### Selection by Young's modulus among crystals of three elements

Stillinger-Weber calculations in LAMMPS, one candidate at a time, seek a Young's modulus of 95.3 GPa (within 2.0 GPa) among 14 crystals of three elements. Earlier calculations provide the mean nearest-neighbour distance of every candidate, listed below.

```
candidate,mean nearest-neighbour distance (Å)
Zn2HgTe3 (Imm2),2.6682
Hg3SeS2 (Cm),2.5507
CdHg2Te3 (Imm2),2.7984
Hg5Te4Se (I-4),2.7205
Cd4HgS5 (Cm),2.5274
Zn3Te2Se (C222),2.5338
Hg5SeS4 (Imm2),2.5444
Zn4HgS5 (I-4m2),2.3657
ZnCdTe2 (Cm),2.6853
Cd4Te3Se (Amm2),2.7156
Zn5Te4Se (Imm2),2.5684
Hg3TeSe2 (P3m1),2.6589
ZnCd3S4 (P-43m),2.4393
HgCdSe2 (Pmn2_1),2.6234
```

In earlier results for crystals of three elements, the Young's modulus is mostly lower where the mean nearest-neighbour distance is larger. Candidates are chosen accordingly.

Hg5SeS4 comes first and gives 61.7 GPa.

Since the value is too low, the search moves to a smaller mean nearest-neighbour distance: ZnCd3S4 (2.4393 Å), giving 96.5 GPa.

With the result inside the tolerance of the target, this crystal is the one sought. The search took two runs.